# Finding the right pressure for a chosen lattice parameter a in Ga2CO (P3m1)

The aim is to find the pressure that gives Ga2CO (P3m1) a lattice parameter a of 3.2880 Å, within 0.0030 Å. This is worked out with a series of calculations using PET-MAD-S 1.6 in UPET. The choice is limited to the settings that can actually be calculated, namely 0, 2.5, 5, 7.5 and 10 GPa.

The first run, at 5 GPa, gives 3.2818 Å. With the current value too low, we can use a simple physical fact. Pressure usually shortens the lattice parameters. Following this, the search moves to 0 GPa and obtains 3.3108 Å. The results at 0 GPa and 5 GPa fall on either side of the target, so we try 2.5 GPa, between the two. It gives 3.2957 Å. No setting hits the target. The target of 3.2880 Å lies between the results for 2.5 GPa and 5 GPa, two neighbouring settings, yet neither comes within the tolerance. The closest is 5 GPa, at 3.2818 Å. A straight line between the two results would reach the target at about 3.9 GPa.